Which biaxial strain in the (001) plane sets the in-plane stress of AlP (zinc blende) to a given value

Calculations with PET-OMat-S in UPET 0.3.1 were used to find the biaxial strain in the (001) plane at which the in-plane stress of AlP (zinc blende) is −2.00 GPa, within 0.20 GPa. The setting can only take the values -1.6, -0.8, +0.8 and +1.6 %.

The initial calculation at +1.6 % gives 1.93 GPa.

The value so far is too high. Since more stretching needs more tensile stress, the next setting to try is +0.8 %, which gives 0.98 GPa.

A straight-line estimate through the last two runs gives about −1.71 %. Running the nearest setting, −1.6 %, yields −2.12 GPa.

That is within the tolerance of the target, so the search stops here after three runs.